The target is a phonon-limited resistivity at 300 K of 18 μΩ cm, within 1 μΩ cm, among 11 crystals of space group P6/mmm. The phonon-limited resistivity at 300 K is obtained for one candidate at a time from PBEsol calculations in the unnamed plane-wave code. The table below gives, for each candidate, the Drude plasma energy from earlier calculations.

| candidate | Drude plasma energy (eV) |
|---|---|
| TaB2 | 9.227 |
| SrGa2 | 3.895 |
| CaPd5 | 5.081 |
| SrAg5 | 6.440 |
| SrGa2Pt3 | 5.620 |
| KAu2 | 4.483 |
| VB2 | 6.168 |
| NbB2 | 8.505 |
| CaPt5 | 5.041 |
| Ti | 3.296 |
| MgCu2 | 8.603 |

The choice is guided by earlier results for crystals of space group P6/mmm, in which those with a higher Drude plasma energy mostly have a lower phonon-limited resistivity at 300 K.

The search begins with NbB2, which gives 9 μΩ cm.

This is too low, so a crystal with a lower Drude plasma energy is taken next: SrAg5, whose Drude plasma energy is 6.440 eV. It gives 7 μΩ cm.

For SrAg5, the result deviates further from the target, which the rule of thumb does not predict. Factors other than the Drude plasma energy evidently contribute, and the search continues. As the value falls short of the target, the next candidate is chosen with a lower Drude plasma energy. This is CaPt5 (5.041 eV), which yields 18 μΩ cm.

Having reached the target after three runs, the search ends with this crystal.